I looked for the pressure that brings the mean nearest-neighbour distance of WSiO5 (I4mm) to 1.682 Å, within 0.003 Å, using PET-OMat-S in UPET. The calculations can only be done at 0, 5, 10, 15 and 20 GPa. Any answer has to come from that set.

First run: 0 GPa, giving 1.731 Å.

The value so far is too high. Since pressure usually brings the atoms closer together, the next setting to try is 10 GPa, which gave 1.695 Å.

The linear estimate from the last two runs is about 13.6 GPa. I used the nearest available setting, 15 GPa, and got 1.681 Å.

Good enough, as it's inside the tolerance, and the search ends there.